Search over strain along [1-100] under uniaxial stress for Ni3Sn2IN (R3m): the volume per atom should come to 17.38 Å³ within 0.01 Å³. Calculations: MACE-MPA-0, MACE. Calculations can be done at -1.5, -1, -0.5 and 0 % only.

The first run, at −0.5 %, gives 17.35 Å³. The value so far is too low. Since stretching a crystal usually gives it more volume, the next setting is 0 %, which gives 17.38 Å³. That is near enough to 17.38 Å³, so the search ends after two runs.